The target is a mean nearest-neighbour distance of 2.289 Å, within 0.050 Å. There are 14 crystals of space group C2/m to choose from. Candidates are calculated one by one, using PET-OMAD-S in UPET.

No calculation is needed for the mean atomic mass. It is known for every candidate, as listed.

| candidate | mean atomic mass (u) |
|---|---|
| Pb4Te2SeS | 149.4 |
| Sc2Ga2InN5 | 41.4 |
| HfMoN2O2 | 55.7 |
| Sc3In2N5 | 43.5 |
| Zn13Fe | 64.7 |
| TiNbN2 | 42.2 |
| TaCd2N3 | 74.6 |
| K4AlAgSn2 | 66.1 |
| In2Cu3RhO6 | 51.6 |
| TiMoSi4 | 42.7 |
| SnPb5Se6 | 135.7 |
| CoGe | 65.8 |
| MoP2 | 52.6 |
| AgAuPt2 | 173.8 |

Among crystals of space group C2/m, a higher mean atomic mass mostly goes with a larger mean nearest-neighbour distance. Earlier results show this. We use it to pick the next candidate.

The search begins with HfMoN2O2. The mean nearest-neighbour distance is 1.917 Å. This lies below the target. A higher mean atomic mass should help. TaCd2N3 is taken next, with a mean atomic mass of 74.6 u. The result is 2.171 Å. Too low. The next candidate needs a higher mean atomic mass. That is Pb4Te2SeS, at 149.4 u. Its result is 3.049 Å. That is too high. So the next crystal should have a lower mean atomic mass. The choice is SnPb5Se6, with a mean atomic mass of 135.7 u. It gives 3.011 Å. Consider where the search now stands. Judging by the results and the search rule, the wanted mean atomic mass lies between 74.6 u and 135.7 u. Every candidate still untried falls outside this interval. The best result so far is that of TaCd2N3. It reached 2.171 Å. The search therefore closes without a match.